**Tuning the mean nearest-neighbour distance of BaSr3Sb2O (I4mm) through the share of Sr replaced by Ca**

Using PBEsol in VASP 6.6.1, we seek the share of Sr replaced by Ca for which the mean nearest-neighbour distance of BaSr3Sb2O (I4mm) comes to 2.75 Å, allowing a tolerance of 0.01 Å. Only the settings 0, 33.3, 66.7 and 100 % were available for the calculations, and any answer must be drawn from them.

The first run, at 33.3 %, gives 2.80 Å. This is too high, and a single run does not show which way to go, so a second run is made at 100 %. It gives 2.75 Å. The value is therefore acceptable, and the search concludes after two runs in total.